The question addressed is which biaxial strain in the (10-10) plane gives CuAgAu3Sn3 (P3m1) an in-plane stress of -1.03 GPa to within 0.20 GPa. The answer comes from a series of PET-OMat-S calculations in UPET. Runs are possible only at the following settings: -3, -1.5, +1.5 and +3 %.

The search begins at -3 %, where the calculation gives -2.33 GPa. It is known that more stretching needs more tensile stress. With the value so far too low, the workflow continues on the side this indicates and calculates +1.5 %, which yields 1.00 GPa.

The linear estimate from the last two runs is about -1.2 %. Taking the nearest available setting, -1.5 %, the calculation gives -1.05 GPa. This result lies within the tolerance around the target of -1.03 GPa, so the search stops here after three runs.